Determination of the biaxial strain in the (100) plane that yields a prescribed in-plane stress in TiTaSi4 (P2/c)

Calculations with HSE06 in the unnamed code are used to find the biaxial strain in the (100) plane for which TiTaSi4 (P2/c) attains an in-plane stress of -6.611 GPa, to within 0.600 GPa. The settings considered here are restricted to -1.5, -0.75, +0.75 and +1.5 %.

At -0.75 %, a value of -3.045 GPa is obtained.

It is known that more stretching needs more tensile stress. With the current value too high, the calculation was therefore repeated at -1.5 %, which yielded -6.333 GPa. With this value, the target of -6.611 GPa is met within the tolerance, so the search was ended after two runs.